### A search among crystals that contain phosphorus for a prescribed band gap

Among 13 crystals that contain phosphorus, a crystal is sought whose band gap equals 2.6 eV to within 0.2 eV. Candidates are calculated one after the other with HSE06@PBE in GPAW. The calculations were performed on structures relaxed beforehand with PBE. The following table gives the mean atomic mass of every candidate, which is known in advance.

| candidate | mean atomic mass (u) |
|---|---|
| B6PN5 (Cm) | 14 |
| Ca4BiPO (I4mm) | 59 |
| Al4GaAsP4 (Cm) | 38 |
| Al2InP3 (Cmc2_1) | 44 |
| Zn2GeP2I2 (C2) | 74 |
| RbPH2O4 (I-42d) | 23 |
| Li3P (P6/mmm) | 13 |
| AlGaInP3 (Cc) | 51 |
| Si5P6O25 (R-3) | 20 |
| CdP2 (Pna2_1) | 58 |
| Y3ZnTlAsP3 (R3m) | 78 |
| Al7As6P (Imm2) | 48 |
| AlGaIn2As2P2 (Cm) | 67 |

For crystals that contain phosphorus, earlier results indicate that the band gap is mostly smaller where the mean atomic mass is higher. The choice of the next candidate follows this.

1. Starting with Si5P6O25, the calculation gives a band gap of 7.6 eV.
2. With the value too high, Zn2GeP2I2 is chosen next for its higher mean atomic mass of 74 u. Its result is 1.5 eV.
3. A straight line through the last two results puts the target at a mean atomic mass of about 64 u. Of the remaining candidates, AlGaIn2As2P2 comes nearest (67 u), and it gives 1.3 eV.
4. The value obtained for AlGaIn2As2P2 departs from the target rather than approaching it. This shows that the mean atomic mass is not the only relevant factor, and further candidates are considered. With the value too low, AlGaInP3 is chosen next for its lower mean atomic mass of 51 u. Its result is 2.3 eV.
5. This is too low, so a crystal with a lower mean atomic mass is taken next: Al2InP3, whose mean atomic mass is 44 u. It gives 2.5 eV.

This crystal is therefore the one sought, and the search ends.